## Share of Te replaced by Se as a handle on the formation energy of Bi3SbTe4S2 (Cm)

The question here is which share of Te replaced by Se brings the formation energy of Bi3SbTe4S2 (Cm) to -0.3922 eV/atom, with a tolerance of 0.0060 eV/atom. The runs were done with r2SCAN+rVV10 in VASP. Only the settings 0, 25, 50, 75 and 100 % are available for runs.

The first run, at 100 %, gives -0.4128 eV/atom. Since the first run already used a setting at the edge of the range and gave too low a value, only one direction is left. The run with 75 % gives -0.3924 eV/atom. That is within the tolerance, which ends the search after two runs.